At which biaxial strain in the (0001) plane does the mean nearest-neighbour distance of NiBr2 (R-3m) reach 2.536 Å, within 0.001 Å? Calculations with PBE+D3(BJ) in VASP are used to find out. Results can be obtained at 0, +0.8, +1.6 and +2.4 %, but not at intermediate settings.

Run one is made at 0 % and gives 2.528 Å. The value so far is too low. Since stretching a crystal usually moves its atoms apart, the next setting is +0.8 %. It gives 2.536 Å. This meets the tolerance. The search is complete.